**Finding a crystal with a target maximum zone-centre phonon frequency without LO shift among crystals that contain tin**

The question here is which of 12 crystals that contain tin has a maximum zone-centre phonon frequency without LO shift of 950.92 cm⁻¹, within 20.00 cm⁻¹. The maximum zone-centre phonon frequency without LO shift was calculated with r2SCAN+D3(BJ) in the unnamed code, for one candidate at a time.

The following table lists the mean nearest-neighbour distance of each candidate, taken from earlier calculations.

| candidate | structure | mean nearest-neighbour distance (Å) |
|---|---|---|
| Sn3SeS5 | R3 | 2.58 |
| SiGeSn2O8 | P2/m | 1.87 |
| SnSiO4 | Cmmm | 1.83 |
| ZnSn3O4 | I4mm | 2.07 |
| SnH9C3I | P2_1/m | 1.28 |
| Si3SnO8 | Immm | 1.79 |
| ZrSnS4 | P-3m1 | 2.57 |
| SnO2 | P4_2/mnm | 2.05 |
| GeSnSe2S2 | Pm | 2.51 |
| Ba2SnO4 | I4/mmm | 2.23 |
| SnS2 | R-3m | 2.57 |
| SnS2 | Ibam | 2.42 |

The choice is guided by earlier results for crystals that contain tin: those with a larger mean nearest-neighbour distance mostly have a lower maximum zone-centre phonon frequency without LO shift. The first candidate is Sn3SeS5, whose maximum zone-centre phonon frequency without LO shift comes out as 335.99 cm⁻¹. This is below the target, so we turned to SnS2 (Ibam), whose mean nearest-neighbour distance of 2.42 Å is smaller. Its result is 401.69 cm⁻¹. The result falls short of the target, which points to a crystal with a smaller mean nearest-neighbour distance. For SnO2, with 2.05 Å, the value is 771.79 cm⁻¹. A linear estimate from the last two results places the target near a mean nearest-neighbour distance of 1.87 Å. The closest remaining candidate is SiGeSn2O8, at 1.87 Å, which gives 875.45 cm⁻¹. From the last two results, a straight line suggests a mean nearest-neighbour distance of about 1.74 Å. The nearest candidate still available is Si3SnO8, with 1.79 Å, and its result is 954.07 cm⁻¹. This crystal satisfies the target of 950.92 cm⁻¹, which ends the search.